Looking through crystals that contain tellurium for a set value of band gap

We are looking for a crystal with a band gap of 0.445 eV, give or take 0.030 eV, among 9 crystals that contain tellurium. Each candidate is calculated in turn with PBEsol, using Quantum ESPRESSO. From earlier work, the formation energy of each candidate is as follows.

```
candidate,structure,formation energy (eV/atom)
Cd3Te2Se,P-3m1,-0.3110
Cd6Te2Se3S,Cm,-0.4919
Zn5TeSeS3,C222,-0.6731
Cd2Hg2TeSeS2,Amm2,-0.3270
Cd12TeSeS10,P1,-0.5883
CdSn2Te2Se,P3m1,-0.3234
ZnHg2TeSe2,Immm,-0.1349
Ge2TeSe,R3m,-0.1622
ZnCd2Te2Se,P3m1,-0.4212
```

For crystals that contain tellurium, earlier data show a smaller band gap mostly accompanying a higher formation energy. That trend informs which candidate comes next.

The calculation for Zn5TeSeS3, the first candidate, gives 1.286 eV. That is too high, so a crystal with a higher formation energy is next: CdSn2Te2Se, whose formation energy is -0.3234 eV/atom. It gives 0.000 eV. The last two results, joined by a straight line, point to a formation energy of about -0.4444 eV/atom. Running ZnCd2Te2Se (-0.4212 eV/atom), the nearest remaining, gives 0.317 eV. On a straight line through the last two results, the target would lie at a formation energy of roughly -0.4607 eV/atom. Among the remaining candidates Cd6Te2Se3S comes closest, with -0.4919 eV/atom. It gives 0.424 eV. This crystal is the one sought, and the search ends.